## Matching a prescribed band gap within a set of sheets that contain sulfur

One at a time, 10 sheets that contain sulfur are calculated with PBE+D3 in GPAW until one gives a band gap of 0.7 eV within 0.1 eV. For each candidate, the mean nearest-neighbour distance from earlier calculations is shown below.

| candidate | form | mean nearest-neighbour distance (Å) |
|---|---|---|
| Ga2Te2S | single layer | 2.64 |
| Ga2SeS | 3 layers | 2.42 |
| SnSeS | 4 layers | 2.65 |
| GaInSeS | 3 layers | 2.51 |
| GaInS2 | single layer | 2.45 |
| GeSeS | 2 layers | 2.49 |
| As2Te2S | single layer | 2.74 |
| In2Te2S | single layer | 2.81 |
| GaS | 3 layers | 2.36 |
| BiSbS3 | single layer | 2.74 |

Within sheets that contain sulfur, previous results link a larger mean nearest-neighbour distance mostly to a smaller band gap. The next candidate is chosen with this in mind.

The first candidate, Ga2SeS, gives a band gap of 1.5 eV. Since the value is too high, Ga2Te2S is tried next, having a larger mean nearest-neighbour distance of 2.64 Å. It yields 0.0 eV. From a straight line through the two latest points, the target lies near a mean nearest-neighbour distance of 2.54 Å. We calculate GaInSeS, at 2.51 Å, and obtain 0.8 eV. Matching the target of 0.7 eV, this crystal is the one sought, found after three runs.